Adjustment of the pressure for a chosen lattice parameter a of AgAu4Pd (P-6m2)

To find the pressure that gives AgAu4Pd (P-6m2) a lattice parameter a of 4.4988 Å within 0.0050 Å, I ran a series of PBEsol calculations with VASP. I could run the calculations only at the following settings: 0, 3, 6, 9 and 12 GPa.

I began at 0 GPa, which gave 4.5961 Å. It is known that pressure usually shortens the lattice parameters. Because the current value was too high, this pointed to 6 GPa as the next setting, and the run there gave 4.5435 Å.

A linear estimate from the last two results puts the target near 11.1 GPa. I used the closest available setting, 12 GPa, which gave 4.5001 Å. Since this value lies within the tolerance, no further runs were needed, and the search took three runs in total.